# Target mean nearest-neighbour distance: a search across crystals that contain bismuth

This section describes how I searched 12 crystals that contain bismuth for a mean nearest-neighbour distance of 2.039 Å (within 0.040 Å), computing the mean nearest-neighbour distance for each candidate in turn with SevenNet-0 in SevenNet.

The table below gives the known mean atomic mass for every candidate.

| candidate | mean atomic mass (u) |
|---|---|
| In2Pd3Bi2 (C2/m) | 138.1 |
| LuPtBi (P4_2/mmc) | 193.0 |
| Bi4TeSO4 (Cmmm) | 106.0 |
| KBiF6 (P4_2/mcm) | 45.3 |
| Tl6BiSb5 (P-4m2) | 170.3 |
| ScPb2BiO6 (Amm2) | 76.4 |
| ScAlBi2O6 (P-6m2) | 58.6 |
| CaMg2Bi2 (P-3m1) | 101.3 |
| YPb2BiO6 (P4/mmm) | 80.8 |
| BaLiBi (P-6m2) | 117.8 |
| NaYBi (I4/mmm) | 107.0 |
| RuBiO3 (R3m) | 71.6 |

In earlier results for crystals that contain bismuth, the ones whose mean atomic mass is higher mostly have a mean nearest-neighbour distance that is larger. This trend, which I apply only within crystals that contain bismuth, guided the choice.

For the first candidate, YPb2BiO6, the calculation gives 2.291 Å. Because this is too high, I picked ScAlBi2O6 next, with a lower mean atomic mass (58.6 u). The calculation yields 2.064 Å. This crystal is therefore the one I was looking for.